Searching crystals that contain nitrogen for a chosen electronic permittivity

The task is to find which of 13 crystals that contain nitrogen has an electronic permittivity of 10.4, within 0.2. The electronic permittivity is calculated for one candidate at a time with PBE in the unnamed code. The table below lists the band gap of every candidate, as known from earlier calculations.

```
candidate,structure,band gap (eV)
ScAl3In2N6,Cm,1.678
YSc2InN4,R3m,0.789
AlB5N6,P31m,5.169
BC2N,P222_1,2.120
AlGa4N5,I-4m2,1.930
Sc4InN5,R-3m,0.503
Sc2InN3,C2/m,1.475
NaGe2N3,Cmc2_1,2.284
Y2Sc3AlN6,C2,0.514
LiNO3,R-3c,3.067
AlGa5N6,Cm,2.036
Ga3AlN4,Pm,2.212
Zr3Si3N8,Imm2,0.981
```

To choose the next candidate, the workflow relies on earlier results for crystals that contain nitrogen: in these, a larger band gap mostly comes with a lower electronic permittivity. The search begins with AlGa5N6, whose electronic permittivity is 5.7. Too low, so we choose a smaller band gap. The next candidate is Sc4InN5 (0.503 eV), which gives 10.3. This is the crystal the search was looking for.